Among 12 crystals of two elements, one with a minimum optical phonon frequency within 8 cm⁻¹ of 63 cm⁻¹ is sought. Calculations with rev-vdW-DF2 in CP2K are run for one candidate at a time. Earlier calculations give the volume per atom for every candidate, as listed here.

| candidate | structure | volume per atom (Å³) |
|---|---|---|
| TaAs | I4_1md | 17.58 |
| GaAu2 | I4/mmm | 17.34 |
| CaN2 | I4/mmm | 12.75 |
| Pt2Mo | I4/mmm | 15.60 |
| BaO | P6_3/mmc | 25.80 |
| TiS3 | P2_1/m | 18.41 |
| TaPd3 | Cu3Au type | 15.40 |
| TaN | WC type | 10.75 |
| YPd3 | Cu3Au type | 17.28 |
| GePb | wurtzite | 33.38 |
| TaW3 | Cmmm | 16.34 |
| RuSb2 | Pnnm | 22.37 |

Guided by earlier results for crystals of two elements, the search assumes that a larger volume per atom mostly means a lower minimum optical phonon frequency.

The first candidate is Pt2Mo, and its minimum optical phonon frequency comes out as 92 cm⁻¹. With the result too high, YPd3 follows, having a larger volume per atom of 17.28 Å³. It gives 125 cm⁻¹. This does not fit the rule of thumb: the result for YPd3 is further from the target, showing that volume per atom alone does not settle it. The search continues. With the result too high, TiS3 follows, having a larger volume per atom of 18.41 Å³. It gives 68 cm⁻¹. Here the search is complete. This is the crystal that matches 63 cm⁻¹.